Finding the pressure that gives CaO (rock salt) a set elastic constant C11

Task: find the pressure at which the elastic constant C11 of CaO (rock salt) reaches 269.6 GPa within 8.0 GPa, using PBEsol calculations in VASP. The available settings are 0, 4, 8, 12 and 16 GPa, and no others.

A first run at 16 GPa yields 381.1 GPa. Since the first run, at an end setting, already gave a value that is too high, only one side is left. Next: 12 GPa, giving 344.5 GPa. The last two runs, joined by a straight line, point to about 3.8 GPa. At 4 GPa, the closest available, the result is 269.4 GPa. The result is close enough to 269.6 GPa, so the search is complete after three runs.